## Selecting from crystals that contain strontium for a required formation energy

Using r2SCAN in VASP 6.6.1, we calculate the formation energy of 9 crystals that contain strontium one after the other until one of them comes within 0.100 eV/atom of −3.548 eV/atom. For each candidate, the mean nearest-neighbour distance from earlier calculations is listed here.

```
candidate	structure	mean nearest-neighbour distance (Å)
SrCa2Te3	C2/m	3.2153
SrCaTi2O6	P4mm	2.0753
Sr2WMoO6	Fm-3m	2.1405
SrCa2Ti3O9	Amm2	2.0159
SrIn2Si2	I4/mmm	2.7758
Sr2InPd2	C2/c	2.9440
SrAg2Ge2	I4/mmm	2.7290
BaSrZrTiO6	Pmm2	2.1200
SrSO3	P2_1/m	1.7506
```

Among crystals that contain strontium, a larger mean nearest-neighbour distance mostly goes with a higher formation energy, according to earlier results. This guided which candidate to try next. For Sr2InPd2, the first candidate, the calculated formation energy is −0.714 eV/atom. The result is above the target. We therefore pick SrCa2Ti3O9, whose mean nearest-neighbour distance is smaller at 2.0159 Å, and obtain −3.455 eV/atom. This is within the tolerance of the target value, so this crystal is the one we wanted and no further candidates need to be checked.